For In2Si2O7 (C2/m), we want a strain normal to the plane of -1.24 % (within 0.30 %) and ask which biaxial strain in the (100) plane gives it. Calculations with PET-OMat-S in UPET were used to find out. Only the settings -3, -1.5, +1.5 and +3 % were possible for the runs.

At +3 %, the result is -2.60 %. Our current value is too low. From physics we expect that a crystal that is stretched in a plane usually gets thinner across it. Following that, we chose +1.5 %, and it gave -1.30 %. This is close enough to -1.24 %, and we are done after two runs.